## Pressure needed for a chosen volume per atom in CaAl2 (cubic Laves)

This search finds the pressure for which the volume per atom of CaAl2 (cubic Laves) equals 20.704 Å³ within 0.030 Å³. Calculations: PBEsol, VASP. Calculations exist for 0, 0.5, 1, 1.5 and 2 GPa and for no other settings.

At 0 GPa, the first run gives 20.884 Å³. The value so far is too high. Since pressure lowers the volume per atom, the next setting is 0.5 GPa. It gives 20.713 Å³. The value is close enough. The search ends after two runs.